# Ge4Se3S (Pm): locating the biaxial strain in the (001) plane that yields a chosen mean nearest-neighbour distance

This entry records a search for the biaxial strain in the (001) plane at which Ge4Se3S (Pm) has a mean nearest-neighbour distance of 2.538 Å, to within 0.001 Å. All runs use rev-vdW-DF2 in VASP 6.6.1. It should be recorded that runs were possible at -3, -2, -1 and 0 % and at no other settings.

The initial run at −3 % returned 2.526 Å. Since the value so far is too low and stretching a crystal usually moves its atoms apart, the search continued with −2 %. This run gave 2.533 Å. A linear estimate from the last two results places the target near −1.3 %. The run at −1 %, the closest setting available, gave 2.538 Å. The result agrees with the target of 2.538 Å within the tolerance, so no further runs are needed. The search took three runs.